A value of the share of S replaced by Se is sought for which LiGaS2 (R3m) has a lattice parameter a of 3.77 Å, within 0.01 Å. The lattice parameter a is calculated with PET-OMAD-S using UPET. No settings other than 0, 25, 50, 75 and 100 % are available for runs.

Starting at 75 %, the calculation yields 3.93 Å.

This is too high. Since one run does not show which direction to take, a second run is made at 25 %, giving 3.82 Å.

On a straight line through the last two results the target lies near 2 %. This is approximated by 0 %, which gives 3.77 Å.

With 3.77 Å at 0 %, the result lies within the tolerance, and the search ends after three runs.